# Tuning the density of ZnSiN2 (R-3m) by biaxial strain in the (0001) plane

Calculations with PBEsol, performed in SIESTA, are used to determine the biaxial strain in the (0001) plane at which ZnSiN2 (R-3m) attains a density of 5.99 g/cm³, within 0.01 g/cm³. The admissible settings for a run are limited to -3, -2, -1 and 0 %.

At -2 %, the first run yields 6.10 g/cm³. At this stage the result was too high. It is known that stretching a crystal usually lowers its density. Accordingly, the search moved to -1 %, where the calculated value was 6.00 g/cm³. This satisfies the tolerance. In total the search comprised two runs.